### PdIr2 (I4/mmm): adjusting strain along [001] under uniaxial stress to reach a chosen volume per atom

This search fixes the strain along [001] under uniaxial stress for which PdIr2 (I4/mmm) reaches a volume per atom of 13.83 Å³, give or take 0.01 Å³. Calculations: SCAN, VASP. We can run the calculations only at -4.5, -3, -1.5 and 0 %.

The run at 0 % gives 14.01 Å³.

We know that stretching a crystal usually gives it more volume. With the value too high, the next setting is -3 %, and it returns 13.86 Å³.

The trend is right but the step too small. We push on to -4.5 % and obtain 13.79 Å³.

The available settings offer no match. -4.5 % and -3 % are neighbours whose results enclose 13.83 Å³, and both miss it by more than the tolerance. The nearest is -3 %, which gives 13.86 Å³, and a straight line between the results crosses the target near -3.6 %.